# Dependence of the density of CaLiAlAg (F-43m) on pressure

Calculations with PET-OMAD-S in UPET are used to locate the pressure at which the density of CaLiAlAg (F-43m) equals 4.421 g/cm³ to within 0.030 g/cm³. Runs are available only at 0, 2.5, 5, 7.5 and 10 GPa.

We begin at 5 GPa and obtain 4.282 g/cm³. The result so far is too low. Since pressure raises the density, the next run uses 10 GPa, which gives 4.587 g/cm³. A straight line through the last two runs reaches the target at about 7.3 GPa. The nearest available setting, 7.5 GPa, gives 4.441 g/cm³. The value falls inside the tolerance, and the search ends here.